Task: find which of 12 crystals of space group P-43m has a minimum optical phonon frequency of 25 cm⁻¹, within 5 cm⁻¹. The minimum optical phonon frequency is calculated for one candidate at a time, with LDA in CP2K.

From earlier calculations, the mean nearest-neighbour distance of every candidate is known. It is listed below.

| candidate | mean nearest-neighbour distance (Å) |
|---|---|
| Cd4TeS3 | 2.56 |
| Si5Ge3 | 2.35 |
| Cs4TiSe4 | 2.89 |
| AlB3As4 | 2.14 |
| Al4As3P | 2.40 |
| Si3SnC4 | 1.92 |
| CdHg3Se4 | 2.62 |
| ZnCd3Se4 | 2.50 |
| In4AsN3 | 2.24 |
| Ga4AsN3 | 2.04 |
| GaIn3Sb4 | 2.71 |
| ScIn3N4 | 2.10 |

In earlier results for crystals of space group P-43m, mean nearest-neighbour distance and minimum optical phonon frequency mostly move in opposite directions. A larger mean nearest-neighbour distance points to a lower minimum optical phonon frequency. The next candidate is picked on that basis. Run 1 is Al4As3P. The minimum optical phonon frequency comes out at 99 cm⁻¹. Too high. Next is a crystal with a larger mean nearest-neighbour distance: GaIn3Sb4, at 2.71 Å. It gives 39 cm⁻¹. A straight line through the last two results puts the target at a mean nearest-neighbour distance of about 2.78 Å. Of those left, Cs4TiSe4 comes nearest (2.89 Å). It gives 25 cm⁻¹. The target was 25 cm⁻¹. This crystal meets it, so the search stops.